To find which of 10 crystals that contain zinc reaches a maximum zone-centre phonon frequency without LO shift of 339 cm⁻¹, to within 20 cm⁻¹, the candidates go through PBEsol calculations in the unnamed plane-wave code one at a time.

Each candidate's bulk modulus has been calculated before. The values are as follows.

```
candidate                 bulk modulus (GPa)
Zn3TeSeS (Imm2)                        62.89
ZrZnCu2Se4 (I-4)                       69.88
KZnF3 (cubic perovskite)               79.86
ZnTe2O5 (Pbcn)                         67.98
Mg2ZnCdSe4 (I-42m)                     52.37
MgZn3Se4 (Cm)                          59.42
MgZn2CdS4 (P3m1)                       66.72
CaZnO2 (R-3m)                         144.40
Mg2Zn3SeS4 (I-4m2)                     66.74
ZnAu2O4 (I4_1/amd)                     79.38
```

Within crystals that contain zinc, earlier results link a higher bulk modulus to a higher maximum zone-centre phonon frequency without LO shift in most cases. That link steers the choice. Calculated first, Zn3TeSeS yields a maximum zone-centre phonon frequency without LO shift of 279 cm⁻¹. The value falls short, which calls for a higher bulk modulus. Next comes ZnTe2O5, with 67.98 GPa, and it yields 778 cm⁻¹. The result is too high. Aiming lower, we pick a candidate with a lower bulk modulus, namely MgZn2CdS4 with 66.72 GPa, and obtain 378 cm⁻¹. Across three runs, the results and the guiding rule narrowed the likely bulk modulus of the wanted crystal to between 62.89 GPa and 66.72 GPa. Yet the list of untried candidates holds none in that range. The search therefore closes with MgZn2CdS4 as the closest result, at 378 cm⁻¹.